# Adjustment of biaxial strain in its plane toward a set mean nearest-neighbour distance for GeSnSe4 (single layer)

The mean nearest-neighbour distance of GeSnSe4 (single layer) was to be brought to 2.6356 Å, within 0.0020 Å, by choosing the biaxial strain in its plane. Each run used PBE in VASP. Runs were possible only at 0, +0.8, +1.6 and +3.2 %.

The first run, at 0 %, gave 2.6281 Å. The value so far was too low. Since stretching a crystal usually moves its atoms apart, the next run used +1.6 %, which gave 2.6451 Å. From a straight line through the last two points, the target lay at about +0.71 %. A run at the nearest available setting, +0.8 %, returned 2.6366 Å. The tolerance was met at this point, and the search for 2.6356 Å was complete.